# Search among films that contain boron for a target electron affinity

Among 15 films that contain boron, one with an electron affinity of 0.61 eV, within 0.10 eV, was sought. Candidates were calculated one after another with r2SCAN in the unnamed code. Values of band gap for all candidates were available from earlier calculations and are tabulated below.

| candidate | crystal structure | film | band gap (eV) |
|---|---|---|---|
| AlBN2(010) | Pmc2_1 | 10.1 Å | 2.6 |
| AlBPN(11-20) | P3m1 | 11.1 Å | 1.8 |
| BP(11-20) | wurtzite | 9.5 Å | 1.4 |
| Rb3B3H8F4(001) | – | 10 Å, F at the surface | 6.0 |
| Sr2MgB2O6(100) | C2/m | 11.8 Å | 3.9 |
| InAg2BS4(100) | I-4 | 11.1 Å | 1.5 |
| AlGaBAs3(11-20) | P3m1 | 5.8 Å | 0.5 |
| RbBH4(001) | – | 10 Å, H at the surface | 6.4 |
| AlBSb2(11-20) | R3m | 8.1 Å | 0.6 |
| Ga2InB2Sb5(11-20) | R3m | 4.1 Å | 1.3 |
| InBPN(11-20) | P3m1 | 6.8 Å | 0.8 |
| GaBSb2(11-20) | R3m | 8.0 Å | 0.5 |
| InBSbN(11-20) | R3m | 3.6 Å | 1.7 |
| AlIn2BN4(100) | I-4 | 11.4 Å | 0.4 |
| CuBSe2(110) | I-42d | 7.4 Å | 1.3 |

The choice of candidates followed a trend seen in earlier results for films that contain boron: where the band gap was larger, the electron affinity was mostly smaller.

For BP(11-20), the first candidate, the result was 4.29 eV.

Since the value exceeded the target, Rb3B3H8F4(001) was chosen for its larger band gap of 6.0 eV. Its result was 0.60 eV.

The match was found here, after two runs.